We ask at which biaxial strain in the (010) plane the band gap of SiGe5N8 (Pm) reaches 4.161 eV, within 0.030 eV, and answer this with calculations using HSE06@PBE in GPAW 26.7.0. The crystal structures rest on a relaxation with r2SCAN, carried out before the present calculations. We restrict the runs to -0.75, 0, +0.75 and +1.5 %, and no intermediate settings are computed.

Starting at 0 %, we find 4.042 eV. We need a second point to find the direction, as the result is too low. At +0.75 %, the calculation yields 3.852 eV. Drawing a straight line through the two latest results puts the target near -0.47 %. At -0.75 %, the closest setting on offer, the result is 4.167 eV. This meets the target of 4.161 eV within the tolerance, so no further runs are needed.

The following table collects each run in turn, from first to last.

```
strain (%),band gap (eV)
0,4.042
0.75,3.852
-0.75,4.167
```